The density of SiGeSn2O8 (Immm) should come to 6.2 g/cm³, give or take 0.1 g/cm³. We vary the share of Sn replaced by Hf and compute the density with PBEsol in VASP 6.6.1. The available settings are 0, 25, 50, 75 and 100 %. No other settings can be run.

A first calculation at 25 % returns 6.6 g/cm³. This is too high. One run does not show which way to go, so we try 50 %. It gives 7.0 g/cm³. A linear estimate from the last two runs points to about 0 %. We run the nearest setting, 0 %, and get 6.2 g/cm³. The value is close enough. The search ends after three runs.